Which of 10 crystals that contain sodium has a maximum zone-centre phonon frequency without LO shift of 386 cm⁻¹, within 10 cm⁻¹? Candidates are calculated one at a time with PET-OMAD-S in UPET 0.3.1. The mean atomic mass of each candidate is already known and is listed below.

| candidate | structure | mean atomic mass (u) |
|---|---|---|
| Na2CdPb | F-43m | 91.40 |
| Na2PbPBr | Cmmm | 72.81 |
| NaSrP | half-Heusler | 47.19 |
| NaTiS2 | R-3m | 33.74 |
| NaSrAs | half-Heusler | 61.84 |
| NaInSe2 | R-3m | 73.94 |
| NaN3 | R-3m | 16.25 |
| Na3LiS4 | P-6m2 | 25.52 |
| NaS | P-62m | 27.52 |
| Na2PtS2 | Immm | 61.04 |

The choice was guided by earlier results for crystals that contain sodium, in which a higher mean atomic mass mostly comes with a lower maximum zone-centre phonon frequency without LO shift. The first candidate is NaSrP, with a maximum zone-centre phonon frequency without LO shift of 198 cm⁻¹. Because the result is too low, NaTiS2 is calculated next, as its mean atomic mass of 33.74 u is lower. It gives 385 cm⁻¹. Since the result agrees with 386 cm⁻¹, this crystal is the one that was looked for.